At which thickness of a hydrogen-capped film with (001) faces does the ionisation energy of SiGe (Pmma) reach 4.566 eV, within 0.030 eV? Calculations with LDA in SIESTA 5.4.2 can answer this. The structures themselves were not relaxed here. That was done before, with PBEsol. Runs were possible at a fixed set of settings only. These were 5.5, 11.1, 16.6 and 22.2 Å.

We start at 11.1 Å. The result is 4.810 eV.

That is too high. One run does not show which way to go, so we try 22.2 Å. It gives 4.566 eV. That is within the tolerance, and the search ends.